## SbSI (Pnma): the biaxial strain in the (001) plane at which a target volume per atom is reached

Sought is the biaxial strain in the (001) plane at which SbSI (Pnma) has a volume per atom of 28.4 Å³ (within 0.1 Å³). Calculations with PBE+D3(BJ) in VASP are used for this. Only the settings -1, 0, +1 and +2 % can be used for the runs.

The first run is made at +2 %, and 29.5 Å³ is obtained. Because stretching a crystal usually gives it more volume, a value that is too high indicates on which side the next setting should lie. The setting +1 % was taken and yielded 29.1 Å³. The last two runs are joined by a straight line, which meets the target at about -0.8 %. The nearest setting, -1 %, gives 28.5 Å³. The target of 28.4 Å³ is reached within the tolerance. No further settings were tried.